PBEsol calculations in VASP 6.6.1 are used to identify, among 13 crystals of space group P6/mmm, a crystal whose maximum zone-centre phonon frequency without LO shift equals 457.57 cm⁻¹ within 50.00 cm⁻¹. One candidate is calculated at a time.

The following table lists the candidates together with their mean nearest-neighbour distance, taken from earlier calculations.

\begin{tabular}{lr}
\hline
candidate & mean nearest-neighbour distance (Å) \\
\hline
NiC6 & 1.55 \\
LiC6 & 1.56 \\
LaAl3Ag2 & 2.78 \\
WS3 & 2.32 \\
Li3As & 2.52 \\
LaB2 & 2.22 \\
Li3N & 2.00 \\
NbB2 & 2.00 \\
VGa2 & 2.54 \\
LaGa2 & 2.74 \\
Li2Zn & 2.57 \\
AuC6 & 1.65 \\
Li3P & 2.44 \\
\hline
\end{tabular}

Candidates are selected on the basis that, for crystals of space group P6/mmm, earlier results mostly link a larger mean nearest-neighbour distance with a lower maximum zone-centre phonon frequency without LO shift.

The search begins with AuC6, for which a maximum zone-centre phonon frequency without LO shift of 1586.06 cm⁻¹ is calculated. The value exceeds the target, so a candidate with a larger mean nearest-neighbour distance is chosen. For LaAl3Ag2 (2.78 Å), 382.49 cm⁻¹ is obtained. A linear estimate from the last two results puts the target near a mean nearest-neighbour distance of 2.71 Å. The nearest remaining candidate, LaGa2, with 2.74 Å, yields 247.09 cm⁻¹. For LaGa2, the deviation from the target increases rather than decreases, which shows that the mean nearest-neighbour distance is not all that matters. The search proceeds. As the result is too low, VGa2 is calculated next, its mean nearest-neighbour distance of 2.54 Å being smaller. It yields 232.69 cm⁻¹. Against the rule of thumb, VGa2 gives a value further from the target. The mean nearest-neighbour distance is therefore not the only relevant factor, and further candidates are examined. A smaller mean nearest-neighbour distance is sought next because the value is too low, and WS3, with a mean nearest-neighbour distance of 2.32 Å, gives 467.53 cm⁻¹. The target of 457.57 cm⁻¹ is thus met by this crystal, and no further candidates were examined.